# Finding the pressure that gives CrWCN (I-4m2) a chosen lattice parameter a

This search asks which pressure gives CrWCN (I-4m2) a lattice parameter a of 4.186 Å, with a tolerance of 0.001 Å. The answer comes from a series of calculations with PBEsol in Quantum ESPRESSO 7.5. Only 0, 2, 4 and 6 GPa are available as settings for the runs, and any answer must be chosen from among them.

The first run is made at 0 GPa and gives a value of 4.210 Å.
Since the result so far is too high and since pressure usually shortens the lattice parameters, the sensible next step is 4 GPa. Running it gives 4.194 Å.
If we draw a straight line through the two most recent results, it meets the target near 6.0 GPa. We therefore run at 6 GPa, the closest available setting, and get 4.187 Å.
This is close enough to 4.186 Å to count as a match, so no further runs are needed. In total we made three runs.